**Electron affinity among films with (110) faces**

The question considered here is which of 10 films with (110) faces has an electron affinity of 4.6 eV, within 0.1 eV. The electron affinity is calculated for one candidate at a time with HSE06@PBE in GPAW. The crystal structures had previously been relaxed with PBEsol, and these calculations were made on the relaxed structures.

The table below gives, for each candidate, the band gap obtained in earlier calculations.

```
candidate     crystal structure              film  band gap (eV)
CsTlICl(110)               P4mm            13.7 Å          3.560
ZrSnS4(110)                Imma             5.1 Å          2.248
Pb2SeS(110)              P4/mmm             9.0 Å          1.019
GaPO4(110)               C222_1             9.9 Å          5.811
MgS(110)              rock salt             9.2 Å          2.481
GaP(110)            zinc blende             5.8 Å          0.992
ZnS(110)            zinc blende             7.6 Å          3.679
SiGe(110)           zinc blende  17.7 Å, H-capped          1.412
RbK2Cl3(110)             I4/mmm             6.3 Å          6.103
RuS2(110)                  Pa-3             7.9 Å          0.617
```

Within films with (110) faces, earlier calculations show that a smaller electron affinity mostly accompanies a larger band gap. Candidates are chosen with this in mind.

Starting with RbK2Cl3(110), one obtains an electron affinity of 1.0 eV.

A smaller band gap is called for, as the last value was too low. For RuS2(110), with a band gap of 0.617 eV, the calculation gives 4.6 eV.

This crystal is the one sought, and the search concludes after two runs.